The task: find which of 15 crystals that contain oxygen reaches a band gap of 3.3 eV, within 0.2 eV, calculating one candidate at a time with rVV10 in VASP. These calculations use structures previously relaxed with r2SCAN.

The table lists the known mean atomic mass of every candidate.

```json
[
  {"candidate": "ZrO2 (P2_1/c)", "mean atomic mass (u)": 41.1},
  {"candidate": "HfTiO4 (P2_12_12)", "mean atomic mass (u)": 48.4},
  {"candidate": "LaYAl2O6 (P-3m1)", "mean atomic mass (u)": 37.8},
  {"candidate": "TaNbO4 (Pmmm)", "mean atomic mass (u)": 56.3},
  {"candidate": "ZrSnPb2O6 (P4/mmm)", "mean atomic mass (u)": 72.0},
  {"candidate": "SiGeO4 (P2)", "mean atomic mass (u)": 27.5},
  {"candidate": "BiO2 (P4_2/mnm)", "mean atomic mass (u)": 80.3},
  {"candidate": "Ba2BiSbO6 (C2/m)", "mean atomic mass (u)": 70.1},
  {"candidate": "ZrNbPb2O6 (P4/mmm)", "mean atomic mass (u)": 69.5},
  {"candidate": "Sr2TiSnO6 (P4/mmm)", "mean atomic mass (u)": 43.8},
  {"candidate": "YScSi2O7 (C2)", "mean atomic mass (u)": 27.5},
  {"candidate": "GaInCuO4 (R3m)", "mean atomic mass (u)": 44.6},
  {"candidate": "CaPdS2O (Cmcm)", "mean atomic mass (u)": 45.3},
  {"candidate": "Li7NbO6 (R3)", "mean atomic mass (u)": 17.0},
  {"candidate": "ZrGeO3 (P4mm)", "mean atomic mass (u)": 42.4}
]
```

For crystals that contain oxygen, earlier results link a higher mean atomic mass to lower values of band gap in most cases, which guides the choice of candidate.

The search starts with ZrNbPb2O6: 0.0 eV.

The value is too low, so LaYAl2O6 is tried next for its lower mean atomic mass of 37.8 u. It gives 3.4 eV.

Being close enough to 3.3 eV, this crystal ends the search.